### Adjusting the strain along [100] under uniaxial stress to set the volume per atom of TiWO5 (Pmc2_1)

The aim was to find the strain along [100] under uniaxial stress that brings the volume per atom of TiWO5 (Pmc2_1) to 15.93 Å³, within a tolerance of 0.01 Å³, on the basis of PBEsol calculations carried out in VASP 6.6.1. Runs can be carried out only at -0.75, 0, +0.75 and +1.5 %, with no intermediate settings.

At 0 %, the initial run returns 15.88 Å³.

So far the value is too low. It is known that stretching a crystal usually gives it more volume, and the search therefore continues with +0.75 %, for which we obtain 15.94 Å³.

With this result inside the tolerance, the search stops, having taken two runs in total.